To find a crystal with a change in volume per atom of -1.5 %, within 0.1 %, among 12 point defects in crystals that contain sulfur, the candidates are calculated successively with PBE+D3(BJ) in VASP.

Previous calculations supply the following values of the distance to the site's neighbours for the candidates.

| candidate | crystal structure | defect | mean distance to neighbours (Å) |
|---|---|---|---|
| TiSeS | P3m1 | Te-doped, cell of 27 atoms | 2.758 |
| W4TeS7 | P3m1 | P-doped, cell of 36 atoms | 2.429 |
| Pt2TeSeS2 | P3m1 | Br-doped, cell of 24 atoms | 2.647 |
| HfSnS4 | P-3m1 | Zr-doped, cell of 24 atoms | 2.562 |
| ZrTiSe2S2 | P-3m1 | As-doped, cell of 24 atoms | 2.693 |
| WMo3Se7S | P3m1 | Br-doped, cell of 36 atoms | 2.624 |
| TaInSe2S2 | Pm | Ti-doped, cell of 24 atoms | 2.491 |
| NbWTe2S2 | P3m1 | 12.5% Bi | 3.074 |
| In4TeSe2S | P3m1 | Br-doped, cell of 32 atoms | 2.848 |
| WMoS4 | P-6m2 | V-doped, −1% biaxial strain in the (0001) plane, cell of 24 atoms | 2.335 |
| TaMoS4 | P-6m2 | 6.25% As | 2.639 |
| TaWSe2S2 | P-6m2 | 12.5% As | 2.597 |

Among point defects in crystals that contain sulfur, a larger distance to the site's neighbours has in earlier results mostly gone together with a larger change in volume per atom. The search draws on this tendency. The search begins with P-doped W4TeS7, whose change in volume per atom is calculated to be -0.9 %. The result lies above the target. A candidate with a smaller distance to the site's neighbours is therefore selected, namely V-doped WMoS4, at 2.335 Å, and its calculation yields -1.5 %. This crystal is therefore the one sought, and the search ends.